The question is at which strain along [1-100] under uniaxial stress the transverse strain of AlP (wurtzite) reaches -0.28 %, within 0.05 %. Calculations with PBEsol in VASP 6.6.1 are used to answer it. The accessible settings are limited to -2, -1, +1 and +2 %.

A first run at -1 % gives 0.26 %. So far the value is too high. The relevant fact is that a crystal that is stretched in one direction usually shrinks across it. Accordingly, +2 % is tried next. Its result is -0.52 %. A linear estimate based on the two most recent runs gives about +1.1 %. The nearest setting available is +1 %, and the result there is -0.27 %. With this value the target is reached within the tolerance. The search is complete.